Screening of crystals of three elements for a specified minimum direct gap

This memo sets out a search among 9 crystals of three elements for a minimum direct gap of 2.472 eV within 0.200 eV, calculating one candidate at a time with PBE0 in PySCF 2.15.1. The crystal structures were relaxed beforehand with PBEsol.

For guidance, the mean atomic mass of each candidate, already known, is tabulated below.

| candidate | structure | mean atomic mass (u) |
|---|---|---|
| AlAgS2 | I-42d | 49.74 |
| CdPbS2 | P-4m2 | 95.93 |
| CaHF | half-Heusler | 20.03 |
| BaHF | half-Heusler | 52.45 |
| SrHF | half-Heusler | 35.88 |
| VOsSb | half-Heusler | 120.98 |
| InSbTe3 | Cm | 123.88 |
| Pb3Se2S | Immm | 135.27 |
| CdHg2Te3 | Imm2 | 149.40 |

In crystals of three elements, earlier calculations show the minimum direct gap tending to be smaller when the mean atomic mass is higher. Candidates are chosen with this in mind.

1. InSbTe3 was calculated first and gives 1.712 eV.
2. This is below the target, so a crystal with a lower mean atomic mass was chosen next: VOsSb, whose mean atomic mass is 120.98 u. It gives 2.573 eV.

This crystal meets the requirement, and no further candidates need checking.